For BeTe (zinc blende), the shear strain between [110] and [001] giving a mean nearest-neighbour distance of 2.405 Å (within 0.002 Å) is determined by a series of PBEsol runs in Quantum ESPRESSO 7.5. Calculations are available for 0, +2.25, +4.5 and +6.75 % only.

A first run at 0 % gives 2.428 Å. The first run was made at the extreme setting and gave a value that is too high, so only settings on one side remain. The next run, at +2.25 %, gives 2.416 Å. From the last two runs, a straight line suggests about +4.3 %. The closest setting available is +4.5 %, which yields 2.404 Å. The target is thus met within the tolerance after three runs.